Mean nearest-neighbour distance of Nb2Se3S (single layer) as a function of biaxial strain in its plane

Sought: the biaxial strain in its plane that gives Nb2Se3S (single layer) a mean nearest-neighbour distance of 2.557 Å, within 0.001 Å. All runs were made with PBE in SIESTA. No settings other than 0, +0.75, +1.5 and +2.25 % were considered in the calculations.

The value obtained in the first run, at 0 %, is 2.551 Å. The next run used +0.75 %, which gave 2.557 Å. This setting was chosen on the side indicated by physics, since stretching a crystal usually moves its atoms apart and the preceding value was too low. The deviation from the target is within the tolerance. The search was therefore closed.